This section determines, by r2SCAN calculations in VASP, the thickness of a film with (110) faces for which the electron affinity of AlN (zinc blende) is 2.97 eV, within 0.01 eV. Before these calculations, the structures had been relaxed with PBEsol. The admissible settings for a run are limited to 6.2, 7.7, 9.3 and 10.8 Å.

Starting at 10.8 Å, the calculation gives 2.71 eV.

The value from the first run was too low, and that run already used an extreme setting. So the search can only go one way. 9.3 Å comes next and gives 2.76 eV.

The direction was correct, though the step was too small. At 7.7 Å, further along, the result is 2.86 eV.

Since the last step moved toward the target without reaching it, the setting is taken further, to 6.2 Å, giving 2.97 eV.

This satisfies the tolerance. In total the search comprised four runs.